Aim of this series: pick out, from 16 films with (11-20) faces, a crystal with a surface energy of 0.718 J/m² within 0.090 J/m², calculating one candidate at a time with PBEsol in the unnamed plane-wave code. The table below records the mean nearest-neighbour distance of the candidates, taken from earlier calculations.

```
candidate           crystal structure    film  mean nearest-neighbour distance (Å)
Gd2O3(11-20)                    P-3m1   7.4 Å                                2.187
GaSb(11-20)                  wurtzite   4.3 Å                                2.596
Al3Ga2SbAs4(11-20)                R3m   4.1 Å                                2.420
GaIn4Sb5(11-20)                   R3m   9.1 Å                                2.762
TaNbC2(11-20)                    R-3m   7.9 Å                                2.140
HgCdTe2(11-20)                   P3m1   4.6 Å                                2.727
Al2Ga2InSb5(11-20)                R3m   6.6 Å                                2.669
TiNiSi4(11-20)                   R-3m   7.3 Å                                2.321
Al4SbAsP2(11-20)                  R3m  10.0 Å                                2.397
Sc2AlInN4(11-20)                 R-3m   7.9 Å                                2.078
GaInTe2(11-20)                   R-3m   6.3 Å                                2.801
Mn2CoIrGe2(11-20)               P-6m2   6.2 Å                                2.462
BaAgP(11-20)                 P6_3/mmc   8.9 Å                                2.693
AlCu(11-20)                      R-3m   8.2 Å                                2.533
In2AsP(11-20)                     R3m  10.6 Å                                2.563
Ta2BP(11-20)                     R-3m   5.0 Å                                2.282
```

Guide for the choice: in earlier results for films with (11-20) faces, those with a larger mean nearest-neighbour distance mostly had a lower surface energy.

The search began with Al3Ga2SbAs4(11-20). Result: 0.579 J/m².

Too low, so a crystal with a smaller mean nearest-neighbour distance was taken next: Al4SbAsP2(11-20) (mean nearest-neighbour distance 2.397 Å). It gave 0.726 J/m².

The value fell within the tolerance, so the search ended with this crystal.